To find the share of Ga replaced by Al at which the density of Ga3InO6 (R3) comes to 5.712 g/cm³, give or take 0.080 g/cm³, I did a series of PBE runs in VASP. I have 0, 33.3, 66.7 and 100 % to choose from when setting up runs, and nothing in between.

At 33.3 % the result is 5.961 g/cm³. The result is too high. I made a second run at 100 % to find the direction, and it gives 4.976 g/cm³. The target lies between the results at 33.3 % and 100 %, so I tried 66.7 %, in between. It gives 5.549 g/cm³. No available setting hits the target. The results for 33.3 % and 66.7 % bracket 5.712 g/cm³, yet both miss the tolerance. I note 66.7 % as the closest, at 5.549 g/cm³, and a linear interpolation puts the target at roughly 53 %.